We sought the strain along [0001] under uniaxial stress at which the band gap of Mg4SiGeO8 (P3m1) reached 3.88 eV to within 0.01 eV, using PBEsol calculations in GPAW 26.7.0. Only the settings -1.6, -0.8, 0, +0.8 and +1.6 % were accessible to the calculations.

Starting at 0 %, we obtained 3.94 eV. The value was above the target, and the direction was not yet known, so we tried +0.8 % next. This gave 3.89 eV. This was within the tolerance, and the search ended after two runs.